**Finding a target elastic constant C33 among crystals that contain antimony**

Search among 10 crystals that contain antimony for an elastic constant C33 of 93.2 GPa, within 7.0 GPa. Each elastic constant C33 is calculated separately, with PET-OMat-S in UPET. Below is the mean nearest-neighbour distance for each candidate, taken from earlier calculations.

```
candidate          mean nearest-neighbour distance (Å)
LaSmSb2Te2 (P4mm)                               3.1859
Mn2CoAgSb2 (R3m)                                2.5459
InCu2BiSb2 (R3m)                                2.7494
Cu2Ru2SbAs (P4mm)                               2.5029
Ti2AlNi2Sb (R3m)                                2.4626
NbMnSb2 (P-3m1)                                 2.7174
AlGa6Sb7 (R3m)                                  2.6911
Na4HgSb2 (R-3m)                                 3.0021
MgScBiSb (P4/nmm)                               3.0686
NaCdSb (P4/nmm)                                 3.0745
```

In crystals that contain antimony, the elastic constant C33 is mostly lower where the mean nearest-neighbour distance is larger. Earlier results show this, and we use it to choose. First candidate: InCu2BiSb2, giving 68.3 GPa. The result is below the target. So the next pick is AlGa6Sb7, with a smaller mean nearest-neighbour distance of 2.6911 Å. It gives 96.5 GPa. The tolerance is met, so this is the crystal we wanted.